### Thickness of a film with (11-20) faces as a control on the mean nearest-neighbour distance of ScGaN2 (R3m)

We sought the thickness of a film with (11-20) faces at which the mean nearest-neighbour distance of ScGaN2 (R3m) reached 1.9273 Å to within 0.0010 Å, using PBEsol calculations in Quantum ESPRESSO. The available runs covered 5, 6.6, 8.3 and 9.9 Å and no other settings.

We started at 9.9 Å, which gave 1.9515 Å. With the first run at one end of the range and its value too high, the remaining settings all lay on one side. We ran 8.3 Å next and obtained 1.9491 Å. The last step went the right way but not far enough, so the next run was at 6.6 Å. It gave 1.9322 Å. Moving further in the same direction, we ran at 5 Å and obtained 1.9272 Å. This was within the tolerance, and the search ended after four runs.